Target ionisation energy for WS2 (P6_3/mmc): search over number of layers

Calculations with HSE06@PBE in GPAW 26.7.0 are used to determine the number of layers at which the ionisation energy of WS2 (P6_3/mmc) equals 5.567 eV, within 0.030 eV. Structural relaxation preceded these calculations and was carried out with rev-vdW-DF2. Runs can be performed at 1, 2, 3 and 5 layers, and at no other setting.

At 3 layers, the first run yields 5.411 eV. Too low so far. The direction cannot be inferred from a single run, so the next run is at 2 layers, with a result of 5.554 eV. This meets the target within the tolerance. In total, two runs were needed.